# Search over biaxial strain in the (001) plane for a chosen band gap of SrTiO3 (cubic perovskite)

The task is to find the biaxial strain in the (001) plane at which SrTiO3 (cubic perovskite) has a band gap of 3.081 eV, to within 0.006 eV. I use HSE06 in VASP for the runs. The geometries come from a prior relaxation carried out with PBE. The available settings are -1, 0, +1 and +2 %. I cannot run the calculation at any other value.

At -1 %, the first calculation yields 3.191 eV. Because the first run, at the end of the range, gave a value that was too high, I could only move in one direction. I chose 0 % and obtained 3.184 eV.

Moving the same way again, I run at +1 %, since the last step did not go far enough. The result is 3.128 eV. Drawing a straight line through the last two points, I expect the target at about +1.8 %. The run at +2 %, the nearest setting, gives 3.078 eV. The search is complete after four runs, as the result falls within the tolerance.